## Search over strain along [100] under uniaxial stress for a chosen transverse strain of Si4GeSnN8 (Pm)

Calculations with GFN1-xTB in tblite are used to find the strain along [100] under uniaxial stress at which Si4GeSnN8 (Pm) has a transverse strain of 0.506 %, within 0.070 %. The workflow accepts -2.4, -1.2, +1.2 and +2.4 % as settings and no others.

The search starts at -1.2 %, where the result is 0.313 %. -2.4 % is chosen next because the value is too low and a crystal that is stretched in one direction usually shrinks across it. The calculation returns 0.638 %. Between -2.4 % and -1.2 % the result passes the target of 0.506 %, but both values stay outside the tolerance and no further setting is available. The best result is 0.638 %, at -2.4 %. A straight line through the two results reaches the target at about -1.9 %.